### Finding the biaxial strain in the (001) plane that gives PtIrGe2 (Pmn2_1) a chosen in-plane stress

This section finds the biaxial strain in the (001) plane at which the in-plane stress of PtIrGe2 (Pmn2_1) comes to -3.73 GPa, within 0.60 GPa, using calculations with r2SCAN in VASP. Calculations are available only at -1.6, -0.8, +0.8 and +1.6 %.

The first run, at +0.8 %, gives 2.47 GPa. The value found up to this point is too high. More stretching needs more tensile stress, so the search moves to -1.6 %, where the result is -5.37 GPa.

By a linear estimate from the last two runs, the target lies at about -1.10 %. The closest setting that can be used is -0.8 %, and it gives -2.60 GPa. The search ends without a match. Between -1.6 % and -0.8 %, two adjacent settings, the result crosses the target of -3.73 GPa, although neither comes within the tolerance. Of the two, -0.8 % comes closest with -2.60 GPa. Interpolating linearly gives a setting of about -1.13 %.